**Searching crystals of space group Fmm2 for a wanted effective electron mass**

Using PBEsol in VASP, the effective electron mass was calculated for one candidate at a time, to find which of 9 crystals of space group Fmm2 reaches 0.74 mₑ, within 0.02 mₑ.

Previous calculations already provide the band gap for all candidates. They are collected in the table.

```
candidate,band gap (eV)
Al2GaIn5P8,1.231
HfSi3O8,4.923
ZrSi3O8,4.933
Zr2HfSnSe2O6,1.270
Al3InSb2P2,0.425
Hf2SiGeO8,4.354
Rb2InAgBr3Cl3,0.331
Li4CuAgAu2O4,1.310
Sr2Ca2Al6O13,3.558
```

Earlier results for crystals of space group Fmm2 show that those with a larger band gap mostly have a larger effective electron mass. This guides the choice of the next candidate.

Starting with HfSi3O8, the calculated effective electron mass is 0.66 mₑ. Too low, so we looked for a larger band gap. The choice is ZrSi3O8, whose band gap is 4.933 eV, and the result is 0.74 mₑ. So this is the crystal we were after, and no further candidates need checking.